To find the pressure at which the band gap of KScHf2O6 (Amm2) comes to 4.031 eV (within 0.006 eV), I ran r2SCAN calculations in VASP. Keep in mind that calculations could only be done for 0, 5, 10 and 15 GPa.

The first run, at 0 GPa, gives 3.919 eV.

With the first run at the end of the range already too low, the search could only move one way. Running 10 GPa gave 4.007 eV.

A straight line through the last two runs reaches the target at about 12.7 GPa. The nearest available setting is 15 GPa, which gives 4.030 eV.

With that, the target is met within tolerance and no further runs are needed.

If you want to check the numbers, every run is in the table below, in the order of the steps above.

```json
[
  {"pressure (GPa)": 0, "band gap (eV)": 3.919},
  {"pressure (GPa)": 10, "band gap (eV)": 4.007},
  {"pressure (GPa)": 15, "band gap (eV)": 4.030}
]
```